## Finding the strain along [001] under uniaxial stress that gives Mg3ZnTe4 (Cmmm) a chosen density

We want the density of Mg3ZnTe4 (Cmmm) to come to 5.280 g/cm³, within 0.007 g/cm³, and ask which strain along [001] under uniaxial stress achieves this. The answer comes from PBEsol calculations in VASP. The choice is restricted to -1.5, 0, +1.5 and +3 %, since these are the only settings at which a run can be made.

At 0 %, the starting point, the result is 5.321 g/cm³.

So far the value is too high. Physics gives a clear hint here: stretching a crystal usually lowers its density. Following that hint, we move to +1.5 % and obtain 5.277 g/cm³.

This meets the tolerance, and no further runs are needed.

An exact value of 5.280 g/cm³ would lie, by interpolation, at about +1.40 %.